### Finding the biaxial strain in the (001) plane at which Al3SbAs2 (Imm2) reached the volume per atom we wanted

What we set out to find was the biaxial strain in the (001) plane that brought the volume per atom of Al3SbAs2 (Imm2) to 26.543 Å³ within 0.050 Å³, using SevenNet-l3i5 calculations in SevenNet. Only the settings -2, -1, 0, +1 and +2 % are admissible for the calculations.

At 0 %, the starting point, the calculation gave 26.076 Å³. Since stretching a crystal usually gives it more volume, and our value was too low, we went to +2 % next. It came out at 26.544 Å³. That fell inside the tolerance, and we were done after two runs.